**Screening films with (110) faces for a given ionisation energy**

Among 12 films with (110) faces, one is sought whose ionisation energy equals 5.317 eV within 0.200 eV. Each candidate is calculated in turn with LDA in SIESTA. Before these calculations, the structures had been relaxed with PBEsol. For each candidate, the band gap has already been calculated. These values are given in the table that follows.

\begin{tabular}{lrrr}
\hline
candidate & crystal structure & film & band gap (eV) \\
\hline
Si2N2O(110) & Cmc2\_1 & 18.8 Å & 3.73 \\
CsKSiF6(110) & F-43m & 9.1 Å & 6.82 \\
HfSiO4(110) & I4\_1/amd & 9.3 Å & 4.35 \\
InSb(110) & zinc blende & 11.5 Å & 0.60 \\
InP(110) & zinc blende & 12.5 Å & 1.15 \\
Mg3HF5(110) & – & 10 Å, H at the surface & 3.33 \\
In2Si2O7(110) & C2/m & 10.4 Å & 2.09 \\
GeSnTe2(110) & P4/mmm & 12.2 Å & 0.34 \\
ScNiSb(110) & half-Heusler & 19.2 Å & 0.17 \\
GaAlN2(110) & P4/mmm & 18.6 Å & 0.59 \\
ZnGeP2(110) & I-42d & 7.7 Å & 0.58 \\
AlN(110) & rock salt & 5.7 Å & 0.87 \\
\hline
\end{tabular}

Earlier results for films with (110) faces indicate that the band gap and the ionisation energy mostly rise together. Candidates with a larger band gap are therefore expected to have a higher ionisation energy. The calculation for Si2N2O(110), the first candidate, gives 6.994 eV. Since the result is above the target, a crystal with a smaller band gap is chosen next. This is InP(110), whose band gap is 1.15 eV, and its result is 5.220 eV. That result is within the tolerance, so this is the crystal that was sought.